For Hf2TiGeO8 (Cm), the biaxial strain in the (001) plane is sought at which a volume per atom of 13.07 Å³ is obtained, with a tolerance of 0.01 Å³. All runs were carried out with PBEsol in Quantum ESPRESSO. Runs can be carried out at -0.5, 0, +0.5 and +1 % and at no other settings.

The initial run is performed at 0 % and gives 12.99 Å³. It is known that stretching a crystal usually gives it more volume. With the value so far too low, +1 % was therefore calculated next, giving 13.16 Å³.

The straight line through the two latest values crosses the target at roughly +0.47 %. Accordingly, +0.5 % is chosen as the nearest available setting, and 13.07 Å³ is obtained. This result meets the target within the tolerance. The search was accordingly concluded, three runs having been made in all.